# Finding the biaxial strain in the (0001) plane at which Zn2GaIn3O8 (R-3m) reaches a target minimum direct gap

Goal: find the biaxial strain in the (0001) plane that gives Zn2GaIn3O8 (R-3m) a minimum direct gap of 3.19 eV, to within 0.02 eV. Method: HSE06@PBE in GPAW. Geometry: relaxed with r2SCAN before the calculations shown here. The available settings are -2.4, -1.2, 0, +1.2 and +2.4 %. No other values can be run.

First run: 0 %. Result: 3.01 eV.
The value is too low. We do not yet know the direction, so we try -2.4 %. This gives 3.19 eV.
Close enough. The search stops after two runs.